# Searching crystals that contain nitrogen for a target band gap

Question: which of 10 crystals that contain nitrogen reaches a band gap of 5.47 eV, within 0.10 eV? I answer it one calculation at a time, with revPBE+D3(BJ) in GPAW 26.7.0. Before computing the values, I relaxed the structures with PBEsol. Known mean atomic mass for all candidates:

| candidate | mean atomic mass (u) |
|---|---|
| InN (zinc blende) | 64.41 |
| Al2GaN3 (Cmc2_1) | 27.62 |
| Al2Ga2AsPN2 (P1) | 40.91 |
| AlGaIn2N4 (Cm) | 47.80 |
| BN (wurtzite) | 12.41 |
| Ga4AsPN2 (Pm) | 51.60 |
| Al2Ga2AsPN2 (Pm) | 40.91 |
| GaAl3N4 (Pm) | 25.84 |
| Ge3N4 (P6_3/m) | 39.13 |
| BaSr3Si4N8 (Cm) | 39.04 |

My choice follows earlier results for crystals that contain nitrogen, in which the band gap is mostly smaller where the mean atomic mass is higher. I begin with InN and get a band gap of 0.00 eV. That is below the target. Next is Al2GaN3, with a lower mean atomic mass of 27.62 u. Result: 3.36 eV. Below target. The next choice is BN, with a lower mean atomic mass of 12.41 u, giving 5.49 eV. That matches 5.47 eV, so the search ends here.